Which of 9 crystals of space group P4/mmm that contain tin has a maximum zone-centre phonon frequency without LO shift of 166 cm⁻¹, within 20 cm⁻¹, is examined here with r2SCAN in the unnamed plane-wave code, the maximum zone-centre phonon frequency without LO shift being calculated for one candidate at a time. The following table gives the mean atomic mass of every candidate, which is known in advance.

```
candidate    mean atomic mass (u)
InPd2Sn                    111.59
Ba2ZrSnO6                   58.06
AuPd2Sn                    132.13
Sn2TeS                      99.27
CoNiSn2                     88.76
Ba4Zr3SnO12                 56.68
CdSnS2                      73.81
ScNbSn2O6                   47.13
Li2MgSn                     39.22
```

For crystals of space group P4/mmm that contain tin, it is known from earlier results that the maximum zone-centre phonon frequency without LO shift is mostly lower where the mean atomic mass is higher. This relation served as a guide in the search. The first crystal examined is Ba2ZrSnO6, and its maximum zone-centre phonon frequency without LO shift is 711 cm⁻¹. This result is too high, so a crystal with a higher mean atomic mass is taken next: InPd2Sn, with a mean atomic mass of 111.59 u. It gives 171 cm⁻¹. This crystal is therefore the one that was sought, and the search was concluded after two runs.